Which strain along [0001] under uniaxial stress puts the volume per atom of BiSbTe2Se (R3m) at 30.03 Å³, within 0.04 Å³? Calculations with LDA in CP2K settle it. Runs are only available at -2.4, -1.2, 0, +1.2 and +2.4 %.

At 0 % the result is 30.33 Å³.

The value is too high, and since stretching a crystal usually gives it more volume, the next run uses -1.2 %. It gives 30.16 Å³.

A straight line through the last two runs reaches the target at about -2.1 %. The nearest available setting is -2.4 %, which gives 30.00 Å³.

Close enough to 30.03 Å³, so that ends the search after three runs.